# Finding the shear strain between [0001] and [11-20] at which Hf (hcp) has a desired mean nearest-neighbour distance

The aim was to find the shear strain between [0001] and [11-20] at which Hf (hcp) attained a mean nearest-neighbour distance of 3.1188 Å within 0.0030 Å. Calculations were performed with PBE in Quantum ESPRESSO 7.5. Only the settings 0, +1.5, +3 and +4.5 % were available for the calculations.

We started at 0 % and obtained 3.1361 Å.

An extreme setting was used first, and its result was too high. This left settings on one side only. Of these, +1.5 % was calculated next, with a result of 3.1170 Å.

With this value within the tolerance, the search ended.

From interpolation between the runs, the exact target of 3.1188 Å was estimated at about +1.36 %.